The aim is to identify, among 10 crystals that contain sulfur, a crystal whose minimum direct gap is 3.7 eV within 0.1 eV. Candidates are calculated sequentially with revTPSS, using VASP. Structural relaxation preceded the calculations and was carried out with PBE.

The mean atomic mass of each candidate is already known and is listed below.

```
candidate             mean atomic mass (u)
Li4SeS (R-3m)                         23.1
BaCa7Zn4S12 (Pm)                      44.3
AgGaS2 (I-42d)                        60.4
Zn3Cd3Se2S4 (P3m1)                    68.3
ZrTiS4 (P2_1/m)                       44.6
BaCdSO (R3m)                          74.4
ZnCdSeS (I2_12_12_1)                  72.2
Mg2SeS (P3m1)                         39.9
CdHgS2 (Pmn2_1)                       94.3
Zn3Cd2Se2S3 (R3m)                     67.5
```

Earlier results for crystals that contain sulfur show that those with a higher mean atomic mass mostly have a smaller minimum direct gap. This guides the choice of candidates.

ZnCdSeS is calculated first. Its minimum direct gap is 1.2 eV. This is below the target, so a crystal with a lower mean atomic mass is taken next: Li4SeS, with a mean atomic mass of 23.1 u. It gives 3.7 eV. The result agrees with the target of 3.7 eV within the tolerance, and this crystal is therefore the one that was sought.